Finding a crystal with a set defect formation energy among zinc vacancies

The task is to pick out, from 15 zinc vacancies, a crystal whose defect formation energy is 3.173 eV within 0.200 eV. Candidates are run one after another with PBEsol in Quantum ESPRESSO 7.5. From previous calculations, the outward shift of the neighbours of each candidate is as follows.

```json
[
  {"candidate": "MgZnCdO3", "crystal structure": "P3m1", "defect": "Zn vacancy, cell of 23 atoms", "mean outward shift of neighbours (Å)": 0.132},
  {"candidate": "HfZn2", "crystal structure": "cubic Laves", "defect": "Zn vacancy, cell of 23 atoms", "mean outward shift of neighbours (Å)": -0.074},
  {"candidate": "Zn2BeS3", "crystal structure": "P3m1", "defect": "Zn vacancy (site 1 of 2), cell of 23 atoms", "mean outward shift of neighbours (Å)": -0.120},
  {"candidate": "Zn5CdO6", "crystal structure": "R3", "defect": "Zn vacancy (site 1 of 3), cell of 23 atoms", "mean outward shift of neighbours (Å)": 0.242},
  {"candidate": "Zn2SiO4", "crystal structure": "I-42d", "defect": "Zn vacancy, cell of 27 atoms", "mean outward shift of neighbours (Å)": 0.095},
  {"candidate": "MgZn5O6", "crystal structure": "R3", "defect": "Zn vacancy (site 3 of 3), cell of 23 atoms", "mean outward shift of neighbours (Å)": 0.287},
  {"candidate": "Zn2SeS", "crystal structure": "P3m1", "defect": "Zn vacancy (next to 1 S and 3 Se), cell of 35 atoms", "mean outward shift of neighbours (Å)": -0.173},
  {"candidate": "InGaZnO4", "crystal structure": "R3m", "defect": "Zn vacancy, cell of 27 atoms", "mean outward shift of neighbours (Å)": 0.154},
  {"candidate": "Li4Zn4As3P", "crystal structure": "P-43m", "defect": "Zn vacancy, cell of 23 atoms", "mean outward shift of neighbours (Å)": 0.019},
  {"candidate": "Zn3CdO4", "crystal structure": "P3m1", "defect": "Zn vacancy (site 1 of 3), cell of 31 atoms", "mean outward shift of neighbours (Å)": 0.159},
  {"candidate": "ZnS", "crystal structure": "R3m", "defect": "Zn vacancy (site 5 of 5), cell of 39 atoms", "mean outward shift of neighbours (Å)": -0.070},
  {"candidate": "Zn2HgTe2Se", "crystal structure": "I-4m2", "defect": "Zn vacancy, cell of 29 atoms", "mean outward shift of neighbours (Å)": -0.165},
  {"candidate": "ZrZn2", "crystal structure": "cubic Laves", "defect": "Zn vacancy, cell of 23 atoms", "mean outward shift of neighbours (Å)": -0.062},
  {"candidate": "NaZnAs", "crystal structure": "P4/nmm", "defect": "Zn vacancy, +2.25% biaxial strain in the (001) plane, cell of 23 atoms", "mean outward shift of neighbours (Å)": 0.002},
  {"candidate": "MgZn3O4", "crystal structure": "Pm-3m", "defect": "Zn vacancy, cell of 31 atoms", "mean outward shift of neighbours (Å)": 0.143}
]
```

For zinc vacancies, a larger outward shift of the neighbours has mostly gone with a higher defect formation energy in earlier results. This guides the choice here.

Started with the Zn vacancy in MgZn5O6. Its defect formation energy comes out at 5.699 eV. Going to a smaller outward shift of the neighbours because the value is too high: the Zn vacancy in Zn2SiO4, outward shift of the neighbours 0.095 Å, result 6.432 eV. The result for the Zn vacancy in Zn2SiO4 runs counter to the rule and away from the target, which shows the outward shift of the neighbours is not all that matters. The search goes on. Result above target. Next candidate the Zn vacancy in Zn2SeS, whose outward shift of the neighbours of -0.173 Å is smaller. It gives 3.198 eV. This is the crystal sought (target 3.173 eV). Search stopped after three runs.